**Target Fermi velocity of PtTeSe (P3m1): scan over pressure**

The Fermi velocity of PtTeSe (P3m1) was to be brought to 5.245 ×10⁵ m/s, within 0.005 ×10⁵ m/s, by choice of the pressure. The runs used PBE+D3(BJ) in GPAW. Only the settings 0, 0.5, 1, 1.5 and 2 GPa were available for the runs.

A first run at 0.5 GPa gave 5.276 ×10⁵ m/s. Too high so far. One run alone could not show the direction, and a second was made at 1.5 GPa, with 5.326 ×10⁵ m/s. A straight line through the last two runs reached the target at about −0.12 GPa. The nearest setting available, 0 GPa, gave 5.248 ×10⁵ m/s. This was close enough to 5.245 ×10⁵ m/s, and the search was closed after three runs.